The aim is to identify which of 11 crystals with the spinel structure has an elastic constant C12 of 141.1 GPa within 4.0 GPa. Candidates are calculated one after another with PET-OMat-S in UPET. The following table lists the mean nearest-neighbour distance of every candidate, as known from earlier calculations.

| candidate | mean nearest-neighbour distance (Å) |
|---|---|
| AlRu2O4 | 1.8978 |
| Ga2CdS4 | 2.5011 |
| In2NiS4 | 2.3766 |
| Rb2WO4 | 2.1387 |
| In2CdS4 | 2.5954 |
| MgAl2O4 | 1.9413 |
| Ni2AgTe4 | 2.6290 |
| ZnAl2O4 | 1.9396 |
| Pt2SiO4 | 1.8539 |
| In2FeS4 | 2.4285 |
| Al2CdS4 | 2.4579 |

For crystals with the spinel structure, it is known from earlier results that a larger mean nearest-neighbour distance is mostly accompanied by a lower elastic constant C12. This trend is used to select the next candidate.

A first calculation is made for In2NiS4, yielding 52.5 GPa. The last result falls short of the target. A candidate with a smaller mean nearest-neighbour distance is therefore calculated: AlRu2O4 (1.8978 Å), which yields 145.8 GPa. A linear estimate from the last two results places the target near a mean nearest-neighbour distance of 1.9219 Å. The closest remaining candidate is ZnAl2O4, at 1.9396 Å, which yields 143.1 GPa. The target is thereby met within the tolerance, and this crystal is taken as the one looked for.